Here we search for one setting. What biaxial strain in the (0001) plane brings the mean nearest-neighbour distance of CoNiMo2P2 (P-62m) to 2.2909 Å? We accept any result within 0.0020 Å. The runs use MACE 0.3.16 with MACE-MPA-0. The answer must come from the settings we can actually run. Those are -1, -0.5, 0, +0.5 and +1 %, and only those.

The first run is at 0 %. It gives 2.2875 Å. Physics tells us that stretching a crystal usually moves its atoms apart. The value is too low, so we step to +0.5 %. The result is 2.2971 Å. The search ends without a match. Settings 0 % and +0.5 % are neighbours, and the target of 2.2909 Å falls between their results. Neither result is close enough. The nearer one is 0 %, at 2.2875 Å. Drawing a straight line between them, we would expect the target at about +0.18 %.